Among 12 films that contain tellurium, one with a work function of 4.713 eV, within 0.030 eV, is sought. Calculations with PBEsol in VASP 6.6.1 are run one candidate at a time. We start from known values of the mean nearest-neighbour distance. Earlier calculations give them for all candidates, as listed below.

```
candidate       crystal structure                     film  mean nearest-neighbour distance (Å)
GaIn2Te3(110)                   –  13 Å, Ga at the surface                                2.950
GeBiTe2(110)                 P2/m                   12.3 Å                                2.867
PdPtTe2(11-20)              P-3m1                    4.2 Å                                2.625
TaTe4(110)                 P4/mcc                   18.4 Å                                2.846
PtTeSe(11-20)                P3m1                    5.9 Å                                2.510
WSnTe2S2(110)                Imm2                   16.1 Å                                2.523
Sb4Te5Se(010)                C2/m                    6.3 Å                                2.877
ReTe2(110)                   Pa-3                    4.6 Å                                2.608
EuTe(001)               rock salt                   12.7 Å                                3.153
CsNdTe2(11-20)               R-3m                    4.6 Å                                3.203
Rh3Te4(110)                  C2/m                    7.6 Å                                2.543
NiTeSe(11-20)                P3m1                    9.2 Å                                2.364
```

Among films that contain tellurium, a larger mean nearest-neighbour distance mostly goes with a smaller work function. This follows from earlier results and guides the search.

PdPtTe2(11-20) is the first candidate. It gives 4.174 eV. Too low. A crystal with a smaller mean nearest-neighbour distance is next. PtTeSe(11-20) has 2.510 Å and gives 5.093 eV. Joining the last two results by a straight line points to a mean nearest-neighbour distance near 2.558 Å. Rh3Te4(110) is nearest among those left, with 2.543 Å, and gives 4.732 eV. This crystal meets the target. The search took three runs.